This search seeks the share of Te replaced by Bi for which the distance to the site's neighbours of TeSe (C2) equals 2.7455 Å within 0.0300 Å. All runs are PBEsol calculations in VASP. Only the settings 0, 5.56, 8.33 and 16.67 % are available for calculation.

The first run, at 5.56 %, gives 2.7919 Å. The result is above the target. A second run at 16.67 % is needed to find the direction. It gives 2.8242 Å. The last step was in the wrong direction. Going the other way, the run at 0 % gives 2.6641 Å. No available setting meets the target of 2.7455 Å within the tolerance. The target falls between the results for 0 % and 5.56 %, which are adjacent settings. Of these two, 5.56 % comes closest, with 2.7919 Å. Linear interpolation places the target at about 3.5 %.

The runs described above are summarized below in the order in which they were performed.

| share replaced (%) | mean distance to neighbours (Å) |
|---|---|
| 5.56 | 2.7919 |
| 16.67 | 2.8242 |
| 0 | 2.6641 |